The task is to find the biaxial strain in the (0001) plane at which the density of Si (P6_3/mmc) reaches 2.167 g/cm³, within 0.008 g/cm³. We answer this with PBEsol calculations in ABINIT. The available settings are 0, +1.5, +3 and +4.5 %. Calculations at any other setting cannot be requested.

Our first setting is 0 %. The result is 2.331 g/cm³. The next run uses +3 %. It was chosen because the value so far is too high and because stretching a crystal usually lowers its density. The result is 2.218 g/cm³. A straight line through the last two runs reaches the target at about +4.4 %. The nearest setting available is +4.5 %, which gives 2.163 g/cm³. With that, the target is reached within the tolerance and the workflow stops.

Here is the full list of runs, kept in the same order as they were made.

| strain (%) | density (g/cm³) |
|---|---|
| 0 | 2.331 |
| 3 | 2.218 |
| 4.5 | 2.163 |